The question here is at which biaxial strain in the (0001) plane the density of Hf2TiS6 (P-3m1) reaches 5.437 g/cm³, within 0.010 g/cm³. I answered it with PBE+D3(BJ) calculations in VASP. The set of possible settings is -0.8, 0, +0.8 and +1.6 %, and no others can be run.

The first run, at 0 %, gives 5.399 g/cm³. So far the result is too low. Since stretching a crystal usually lowers its density, the next setting should be −0.8 %. The run with −0.8 % gives 5.471 g/cm³. No setting meets the target of 5.437 g/cm³. It falls between the results for −0.8 % and 0 %, which are neighbours. Both results miss the tolerance. The best choice is −0.8 %, which gives 5.471 g/cm³. Linear interpolation puts the target at about −0.42 %.